We have 10 point defects in crystals that contain platinum and want one whose substitution energy is 2.09 eV, give or take 0.10 eV. We calculate the substitution energy for one candidate after another with LDA in VASP 6.6.1.

From earlier calculations we already have the distance to the site's neighbours of each candidate, and we put them in a table.

\begin{tabular}{lrrr}
\hline
candidate & crystal structure & defect & mean distance to neighbours (Å) \\
\hline
HfTaPtSe6 & – & S-doped, sheet, cell of 27 atoms & 2.448 \\
InPt5Si & P4/mmm & C-doped, cell of 28 atoms & 2.412 \\
HfPtSn2S8 & P3m1 & Se-doped, cell of 36 atoms & 2.659 \\
Mg2PtSi & P6\_3/mmc & Cu-doped, cell of 32 atoms & 2.408 \\
PdPtSi2 & Pmn2\_1 & Zn-doped, cell of 32 atoms & 2.618 \\
NiPtSi2 & Pmn2\_1 & Zn-doped, cell of 32 atoms & 2.637 \\
PtSn2 & fluorite & Ni-doped, cell of 24 atoms & 2.700 \\
K2PtBr6 & Fm-3m & Se-doped, cell of 36 atoms & 2.433 \\
Al4CuPt & I422 & In-doped, cell of 24 atoms & 3.014 \\
K2PtS2 & Immm & Fe-doped, cell of 35 atoms & 2.226 \\
\hline
\end{tabular}

If we look at earlier results for point defects in crystals that contain platinum, a larger distance to the site's neighbours mostly comes with a lower substitution energy. We choose the next candidate with that in mind.

We begin with Cu-doped Mg2PtSi and get 2.58 eV. That lands too high. We choose S-doped HfTaPtSe6, which has a larger distance to the site's neighbours of 2.448 Å, and get -0.58 eV. Too low. We move to a smaller distance to the site's neighbours and take C-doped InPt5Si, whose distance to the site's neighbours is 2.412 Å. It gives 5.01 eV. That is too high, so we pick a crystal with a larger distance to the site's neighbours: Se-doped K2PtBr6, at 2.433 Å, which gives 2.08 eV. That is the one we want, so we stop the search after four runs.